At which biaxial strain in the (001) plane does Ge2Sb2Te3Se2 (Cm) reach a volume per atom of 27.5 Å³, within 0.1 Å³? We determine this by PBEsol calculations with GPAW 26.7.0. For this question, only the settings -2.4, -1.2, 0, +1.2 and +2.4 % are open to us in the runs.

We begin with 0 %, which yields 27.9 Å³.

Known from physics: stretching a crystal usually gives it more volume. With the current value too high, the search moves to −2.4 % and obtains 27.0 Å³.

A straight line through the two latest points gives about −1.1 %. We run the nearest available setting, −1.2 %, and get 27.5 Å³.

The result is within the tolerance, which completes the search. In total we made three runs.